The aim was to identify which of 12 crystals of two elements had an effective hole mass of 0.71 mₑ within 0.02 mₑ. Candidates were calculated one after the other with LAK in VASP. Values of the band gap from earlier calculations were available for all candidates and are given below.

| candidate | structure | band gap (eV) |
|---|---|---|
| SnC7 | P-43m | 1.83 |
| AlAs | Pa-3 | 1.02 |
| GaN | wurtzite | 2.50 |
| AlN | wurtzite | 5.36 |
| Pb2O3 | P2_1/c | 1.34 |
| CdTe | zinc blende | 1.12 |
| AlP | wurtzite | 2.67 |
| InP | zinc blende | 1.35 |
| GaP | wurtzite | 2.11 |
| GeC7 | P-43m | 2.96 |
| InP | wurtzite | 1.38 |
| SrS | rock salt | 3.15 |

For crystals of two elements, earlier results indicated that the effective hole mass was mostly larger when the band gap was larger. The choice of candidates followed this trend.

The search started with SrS and obtained 0.61 mₑ. As the result was too low, AlN followed, with a larger band gap of 5.36 eV. It gave 0.71 mₑ. The search among crystals ended here, as this candidate matched the target within the tolerance.